## Strain along [010] under uniaxial stress as a control on the minimum direct gap of Li5PS4Cl2 (Amm2)

We want the minimum direct gap of Li5PS4Cl2 (Amm2) at 4.01 eV, within 0.01 eV. Calculations with HSE06 in VASP tell us which strain along [010] under uniaxial stress achieves this. r2SCAN supplies the relaxed structures on which these calculations rest. Here the calculation accepts only a few settings, namely -1.5, -0.75, 0, +0.75 and +1.5 %.

We begin at +1.5 %, which gives 4.10 eV.

Our first choice is the setting at one end of the range, and the result is too high. Only one side is left to search. We continue with +0.75 %, which gives 4.07 eV.

A straight line through the last two runs reaches the target at about -0.75 %. The nearest available setting is -0.75 %, which gives 4.02 eV.

That value lies close enough to the target, 4.01 eV, and we stop after three runs.

All runs from the steps above appear below, listed in the order we made them.

| strain (%) | minimum direct gap (eV) |
|---|---|
| 1.5 | 4.10 |
| 0.75 | 4.07 |
| -0.75 | 4.02 |